The question addressed here is at which biaxial strain in the (10-10) plane the band gap of SeCO (R3m) equals 5.34 eV to within 0.01 eV. Calculations with HSE06+D3 in VASP are used to answer it. The available runs are restricted to the settings 0, +1.5, +3 and +4.5 %.

The initial run is made at 0 % and gives 5.30 eV.

Because the initial run was made at the extreme setting and its value was too low, the search could continue in one direction only. At +1.5 % the value is 5.34 eV. This meets the target within the tolerance, and the search is concluded.